Using HSE06 in the unnamed code, we look for the biaxial strain in the (110) plane that gives GaCuSe2 (I-42d) a minimum direct gap of 1.265 eV, within 0.010 eV. For this question the available settings are 0, +0.75, +1.5 and +2.25 %, and the answer must be drawn from among them.

The first run, at 0 %, gives 1.364 eV. A value that is too high at the very edge of the range leaves only one side to search. Of the settings on that side, +1.5 % comes next. It gives 1.294 eV. A straight line through the last two points meets the target at about +2.12 %. The nearest available setting, +2.25 %, yields 1.240 eV. Here the search finds no suitable setting. The target of 1.265 eV falls between the results for +1.5 % and +2.25 %, yet both miss it by more than the tolerance. The best available choice is +2.25 %, with 1.240 eV. Linear interpolation between the two results suggests the target would be met at about +1.90 %.